At which strain along [0001] under uniaxial stress does the uniaxial stress of CaTiMoO6 (P312) reach 1.23 GPa, within 0.20 GPa? This section answers the question with PET-MAD-S 1.6 calculations in UPET. The set of allowed settings is limited to -2, -1, +1 and +2 %.

The search begins with a run at −2 %, which gives −1.82 GPa. To correct a value that is too low, we use the fact that more stretching needs more tensile stress. This leads to +1 %, and the run gives 0.88 GPa. The direction is right and the step too small. The next run, at +2 %, gives 1.71 GPa. Since +1 % and +2 % are neighbours and their results bracket 1.23 GPa without either being close enough, no setting satisfies the tolerance. We report +1 % as the closest, with 0.88 GPa, and note that linear interpolation gives about +1.4 % for the target.